Among 10 films that contain oxygen, one with an electron affinity of 3.04 eV (within 0.10 eV) is sought. Candidates are calculated one after the other with WC in SIESTA. The crystal structures had been relaxed beforehand with PBEsol, a different method from the one used here. Earlier calculations provide band gap for all candidates, as summarised below.

```json
[
  {"candidate": "HfO2(100)", "crystal structure": "Pca2_1", "film": "10.4 Å", "band gap (eV)": 4.06},
  {"candidate": "Al2Ga2GeO8(001)", "crystal structure": "C2/m", "film": "7.6 Å", "band gap (eV)": 1.21},
  {"candidate": "ZnO(100)", "crystal structure": "P4_2/mnm", "film": "5.5 Å", "band gap (eV)": 1.74},
  {"candidate": "ZnSiO3(001)", "crystal structure": "C2/m", "film": "22.1 Å", "band gap (eV)": 2.77},
  {"candidate": "TaCrO4(100)", "crystal structure": "Pmn2_1", "film": "6.1 Å", "band gap (eV)": 0.40},
  {"candidate": "Cu3AuO2(0001)", "crystal structure": "R-3m", "film": "8.7 Å", "band gap (eV)": 0.29},
  {"candidate": "TiGeO4(010)", "crystal structure": "Cmmm", "film": "6.4 Å", "band gap (eV)": 1.76},
  {"candidate": "Na2SO4(001)", "crystal structure": "Fddd", "film": "12.3 Å", "band gap (eV)": 5.05},
  {"candidate": "MgTaNbO6(001)", "crystal structure": "P-42_1m", "film": "9.2 Å", "band gap (eV)": 1.79},
  {"candidate": "HfGeO4(001)", "crystal structure": "P2/c", "film": "9.9 Å", "band gap (eV)": 2.53}
]
```

For films that contain oxygen, earlier results show that a larger band gap mostly goes with a smaller electron affinity. This was used to guide the choice. Starting with ZnSiO3(001), a value of 4.94 eV is found. As the result is above the target, Na2SO4(001) was chosen next for its larger band gap (5.05 eV). This gives 1.80 eV. The linear estimate based on the last two points gives a band gap of about 4.15 eV. Among the candidates not yet calculated, HfO2(100) is closest at 4.06 eV. It gives 3.00 eV. The search therefore stops here, since this is the crystal that was sought.